To pin down the biaxial strain in the (100) plane at which Zr2CrSi6 (C222) had a mean nearest-neighbour distance of 2.48 Å, within 0.01 Å, a series of MACE-MPA-0 runs was made in MACE. Only a fixed set of settings was available for the simulations: -3.6, -2.4, -1.2 and 0 %.

The search began at 0 %, which gave 2.54 Å. The value so far was too high. Since stretching a crystal usually moves its atoms apart, the next run used -2.4 %, which gave 2.50 Å. According to a linear estimate from the last two points, the target lay at about -3.6 %. The run at -3.6 %, the nearest setting, gave 2.48 Å. The value was within the tolerance of the target, which ended the search after three runs.